Task: among 16 crystals of three elements, find one with a minimum direct gap of 3.581 eV ± 0.100 eV. Each candidate is calculated separately with PW91 in FLEUR. Relaxation of the structures had been done earlier, with PBEsol. The mean atomic mass of each candidate, known beforehand, is listed below.

| candidate | structure | mean atomic mass (u) |
|---|---|---|
| Mg3ZnO4 | P4/mmm | 25 |
| ScGaN2 | R-3m | 36 |
| Ge4SnTe5 | R3m | 105 |
| BaZrO3 | cubic perovskite | 55 |
| BaPbO2 | Pma2 | 94 |
| Sc2AlN3 | P-3m1 | 26 |
| Al2SbAs | P3m1 | 63 |
| GaAlN2 | Pmc2_1 | 31 |
| YGaN2 | R-3m | 47 |
| NaBiS2 | Fdd2 | 74 |
| Pb5Se2S3 | R-3m | 129 |
| AgNbO3 | cubic perovskite | 50 |
| Si4SnC5 | I-4 | 29 |
| Al3GaO6 | R3 | 25 |
| LiRhO2 | R-3m | 35 |
| HgPbS2 | P3m1 | 118 |

The mean atomic mass serves as a guide here, since earlier results for crystals of three elements show that a higher mean atomic mass mostly comes with a smaller minimum direct gap. Starting with Pb5Se2S3, the minimum direct gap comes out at 0.270 eV. Too low, so next comes a crystal with a lower mean atomic mass: YGaN2, at 47 u. It gives 1.959 eV. Below the target. Next is Mg3ZnO4, whose mean atomic mass is lower at 25 u, with a result of 3.618 eV. This crystal matches the target value 3.581 eV, so the search stops after three runs.